Task: find the pressure that brings the volume per atom of Ge4Te2SeS (Pm) to 23.20 Å³ (tolerance 0.10 Å³). Method: rev-vdW-DF2, program: VASP. Only the following settings are available for calculation: 0, 1.5, 3 and 4.5 GPa.

The first run, at 0 GPa, gives 25.39 Å³. The value so far is too high. Since pressure lowers the volume per atom, the next run uses 3 GPa. It gives 23.26 Å³. The tolerance is met, so no further run is needed.